## Finding the strain along [100] under uniaxial stress that gives Pd2Rh (C2/m) a target volume per atom

Using PBE in VASP, we looked for the strain along [100] under uniaxial stress at which the volume per atom of Pd2Rh (C2/m) equals 14.759 Å³ to within 0.005 Å³. Only the settings -2.25, -1.5, -0.75 and 0 % are available for runs, so the search is limited to these.

Starting from 0 %, the result is 14.867 Å³. Our current value is too high. Physics points the way here: stretching a crystal usually gives it more volume. Following that, we moved to −0.75 % and obtained 14.830 Å³. From a straight line through the previous two points, the target should lie at roughly −2.19 %. Running at the nearest setting, −2.25 %, gives 14.761 Å³. That does it: −2.25 % gives 14.761 Å³, within the tolerance of the target, after three runs altogether.